The goal here is to find, among 10 crystals of space group Cmmm, one with a density of 6.0 g/cm³, within 0.2 g/cm³. Candidates were calculated one after another with PBE in the unnamed plane-wave code. For each candidate the mean atomic mass is already known. It is listed here.

| candidate | mean atomic mass (u) |
|---|---|
| TaRuGe3 | 100.0 |
| TeSe3 | 91.1 |
| MoTe2 | 117.0 |
| NiO5 | 23.1 |
| Bi2H3 | 84.2 |
| Al2ClF | 27.1 |
| Na2Cl | 27.1 |
| Zn3CdO | 64.9 |
| Be4Se3 | 39.0 |
| Al3B2P | 22.3 |

For crystals of space group Cmmm, previous calculations suggest a simple rule: where the mean atomic mass is higher, the density is mostly higher. The next candidate is picked accordingly.

1. First in line is NiO5. Its density is 3.3 g/cm³.
2. The result lies below the target. We therefore moved to a higher mean atomic mass and tried Zn3CdO (64.9 u), which gives 5.9 g/cm³.

That matches the target of 6.0 g/cm³, and the search ends with this crystal.